Below, the biaxial strain in the (010) plane is varied for MnFeNiPt (Pmmm) until its density of states near the Fermi level lies within 0.01 states/eV per atom of 1.22 states/eV per atom. The calculations were done in VASP with PBEsol. Keep in mind that runs exist for -1.5, 0, +1.5 and +3 % only.

A first calculation at +3 % yields 1.28 states/eV per atom. The first run was made at an extreme setting, and the result was above the target. Only one side of the range is left to try. With 0 % the value is 1.15 states/eV per atom. A straight line through the two latest points meets the target at roughly +1.6 %, so the next run is at the nearest available setting, +1.5 %. It yields 1.21 states/eV per atom. Since this is within the tolerance, the search is complete.